Matching a target minimum direct gap within crystals of space group P-6m2

Among 14 crystals of space group P-6m2, you look for a minimum direct gap of 2.3 eV, with a tolerance of 0.1 eV. The calculations run one by one in GPAW with rSCAN. You start from structures that were already relaxed with rev-vdW-DF2. For each candidate you already know the mean atomic mass, as listed here.

```
candidate  mean atomic mass (u)
W3MoS8                       75
W3MoTe8                     139
WMoSe4                       99
BN                           12
In2PCl                       74
GeC                          42
AlN                          20
AlB3PN3                      17
GeSiC2                       31
W3MoSe8                     107
MoTeSe                      101
GaN                          42
SiSnC2                       43
WMoS4                        68
```

We pick candidates with a simple rule that holds for crystals of space group P-6m2: a higher mean atomic mass usually comes with a smaller minimum direct gap.

First you compute WMoS4 and get 1.6 eV. That is too low, so the next candidate has a lower mean atomic mass: GeC, with 42 u. It gives 1.8 eV. Too low, so you choose AlN, whose mean atomic mass is lower at 20 u. The calculation gives 2.3 eV. The value is close enough to 2.3 eV, so this crystal is the answer.